**Searching crystals that contain zirconium for a wanted elastic constant C33**

Which of 12 crystals that contain zirconium has an elastic constant C33 of 443 GPa, within 5 GPa? To answer this, we run PBEsol calculations in Quantum ESPRESSO, one candidate at a time.

Each candidate's volume per atom is known from earlier calculations. The values are as follows.

| candidate | volume per atom (Å³) |
|---|---|
| ZrGeC2 (R3m) | 14.08 |
| Zr2CO (R-3m) | 12.33 |
| Ca2ZrTiO6 (P4/mmm) | 12.55 |
| ZrNbSi (P3m1) | 18.84 |
| Zr2WSi2 (P4/mbm) | 16.66 |
| Zr2HfN3 (P-3m1) | 11.65 |
| ZrTe (WC type) | 23.41 |
| ZrHfO4 (I-4m2) | 14.06 |
| Zr3Si3N8 (R3) | 11.65 |
| Zr2CN4 (P-3m1) | 12.35 |
| ZrTiPb2O6 (P4/mmm) | 13.10 |
| ZrSiS (P4/nmm) | 16.56 |

To choose the next candidate, I rely on earlier results for crystals that contain zirconium: those with a larger volume per atom mostly have a lower elastic constant C33.

We begin the search with Zr2CO. Its elastic constant C33 comes out as 329 GPa. The value falls short of the target. We therefore try Zr2HfN3, which has a smaller volume per atom of 11.65 Å³, and obtain 444 GPa. This matches 443 GPa within the tolerance, so the search ends here after two runs.